The target is a band gap of 1.119 eV, with a tolerance of 0.100 eV, among 8 crystals of space group Pa-3. Each candidate is calculated separately with LDA in SIESTA 5.4.2. These runs start from structures that had already been relaxed with r2SCAN.

Here is the mean atomic mass for all candidates, which was known beforehand.

| candidate | mean atomic mass (u) |
|---|---|
| SnO2 | 50 |
| ZnO2 | 32 |
| GeO2 | 35 |
| CuS2 | 43 |
| SiO2 | 20 |
| CdO2 | 48 |
| PbO2 | 80 |
| MgO2 | 19 |

For crystals of space group Pa-3, earlier results link a higher mean atomic mass to a smaller band gap in most cases. This is used to pick the next candidate.

1. The first candidate is SiO2, with a band gap of 4.434 eV.
2. Too high. The next candidate is SnO2, whose mean atomic mass is higher at 50 u, and it gives 0.682 eV.
3. From the last two results, the linear estimate is a mean atomic mass of about 47 u. Among those left, CdO2 is nearest with 48 u. It gives 1.186 eV.

This is close enough to 1.119 eV, and the search ends here after three runs.